This section searches for the share of Ac replaced by La that gives Ac (fcc) a mean nearest-neighbour distance of 3.7499 Å, with a tolerance of 0.0100 Å. All runs use r2SCAN, as implemented in the unnamed plane-wave code. The available settings are limited to 0, 25, 50, 75 and 100 %.

We start at 0 %, which gives 4.0319 Å. Settings on only one side remain after the first run, at an extreme setting, returned a value that is too high. Running 25 % next gives 3.9592 Å. A straight line through the last two runs reaches the target at about 97 %. The nearest available setting is 100 %, which gives 3.7444 Å. With this result inside the tolerance, the search is complete after three runs.